We search among 13 crystals that contain phosphorus for a crystal with a density of states at the Fermi level of 0.490 states/eV per atom, within 0.020 states/eV per atom. We calculate the density of states at the Fermi level for one candidate at a time with PBE in the unnamed plane-wave code.

Earlier calculations provide the volume per atom of each candidate, listed in the following table.

| candidate | structure | volume per atom (Å³) |
|---|---|---|
| Mn3Co3AsP2 | P-62m | 11.87 |
| In3AsP2 | P4mm | 22.89 |
| Mn3Pd3AsP2 | P-62m | 14.98 |
| Au4SnPbP4 | Amm2 | 21.38 |
| Au4GePbP4 | Amm2 | 20.97 |
| Au4SiPbP4 | Amm2 | 20.79 |
| Mn3Ru3AsP2 | P-62m | 13.91 |
| ScP | rock salt | 18.74 |
| Mn3Ni3AsP2 | P-62m | 12.06 |
| NbPSe4 | Cmmm | 23.57 |
| YCd4PO4 | P4/mmm | 16.93 |
| Mn3Cu3AsP2 | P-62m | 13.26 |
| In2SbP | R3m | 31.31 |

The choice of candidates follows a trend seen in earlier results for crystals that contain phosphorus. In these, a larger volume per atom usually comes with a lower density of states at the Fermi level. In3AsP2 comes first, with a calculated density of states at the Fermi level of 0.370 states/eV per atom. To bring the value up, we move to Au4SiPbP4, which has a smaller volume per atom (20.79 Å³). Its result is 0.264 states/eV per atom. Au4SiPbP4 departs from the expected trend and moves the value away from the target. Other factors than the volume per atom play a role, and the search continues. Since the result is too low, the next candidate has a smaller volume per atom. Mn3Pd3AsP2 (14.98 Å³) gives 0.501 states/eV per atom. With this result inside the tolerance, the search identifies this crystal and concludes after three runs.